Runs with r2SCAN+rVV10 in VASP are used to find the pressure at which WMo3Se2S6 (Imm2) has a volume per atom of 18.44 Å³, to within 0.04 Å³. Calculations are available only at the following settings: 0, 0.5, 1 and 2 GPa.

A first calculation at 1 GPa gives 18.37 Å³. As the result to date is too low, and because pressure lowers the volume per atom, the search moves to 0.5 GPa. This gives 18.55 Å³. No setting meets the tolerance. The neighbouring settings 0.5 GPa and 1 GPa give results on either side of the target of 18.44 Å³, but neither is close enough. The nearer is 1 GPa, at 18.37 Å³, and linear interpolation between the two places the target at about 0.81 GPa.